**Searching films with (001) faces for a chosen ionisation energy**

The goal here is to find, among 9 films with (001) faces, a crystal with an ionisation energy of 5.980 eV, within 0.090 eV. Each candidate is calculated separately with r2SCAN in VASP 6.6.1.

From earlier calculations, the candidates have the following values of mean nearest-neighbour distance.

| candidate | crystal structure | film | mean nearest-neighbour distance (Å) |
|---|---|---|---|
| BaCuO2(001) | Cmcm | 8.0 Å | 2.056 |
| MgGeO3(001) | Pnma | 9.9 Å | 1.901 |
| SrZrO3(001) | Pnma | 8.6 Å | 2.123 |
| AlSiP3(001) | Pnma | 6.1 Å | 2.263 |
| CsReO4(001) | I4_1/amd | 7.3 Å | 1.959 |
| CdO(001) | rock salt | 21.2 Å | 2.359 |
| Ag2CO3(001) | P2_1/m | 9.8 Å | 1.573 |
| LaNbO4(001) | I4_1/a | 8.8 Å | 1.955 |
| HfTiO4(001) | C2/m | 12.9 Å | 1.898 |

For films with (001) faces, a larger mean nearest-neighbour distance has mostly gone together with a lower ionisation energy in earlier results, and this helps us decide which candidate to try.

For MgGeO3(001), the first candidate, the calculated ionisation energy is 7.099 eV.

That is too high. Moving to a larger mean nearest-neighbour distance, we take SrZrO3(001), whose mean nearest-neighbour distance is 2.123 Å. Its result is 6.005 eV.

This crystal is the one we were looking for, so the search ends after two runs.